Adjusting biaxial strain in the (001) plane to obtain a given density for RuO2 (rutile)

This section determines the biaxial strain in the (001) plane at which RuO2 (rutile) attains a density of 6.65 g/cm³, within 0.01 g/cm³, using MACE-MPA-0 calculations carried out in MACE. Calculations are available at -2.4, -1.2, 0, +1.2 and +2.4 % and at no other settings.

Starting at 0 % gives a value of 6.71 g/cm³.
It is known that stretching a crystal usually lowers its density. Given a value that is too high, the search turns to +1.2 %, where the result is 6.65 g/cm³.
This meets the target: at +1.2 %, the value is 6.65 g/cm³, after two runs in total.